**Finding the pressure that gives TiIr (CsCl type) the wanted density**

The question is simple to state: what pressure gives TiIr (CsCl type) a density of 14.22 g/cm³, to within 0.03 g/cm³? Calculations with PBEsol in VASP provide the answer. I can only run the calculation at the following settings: 0, 4, 8 and 12 GPa.

My first run is at 0 GPa. The result is 13.59 g/cm³. My result is too low at this point. Since pressure raises the density, the next setting should be 4 GPa. It gives 13.82 g/cm³. Fitting a straight line through the two latest runs, I estimate 11.0 GPa. At 12 GPa, the closest setting available, the value is 14.23 g/cm³. With this I have reached 14.22 g/cm³ within the tolerance, after three runs in all.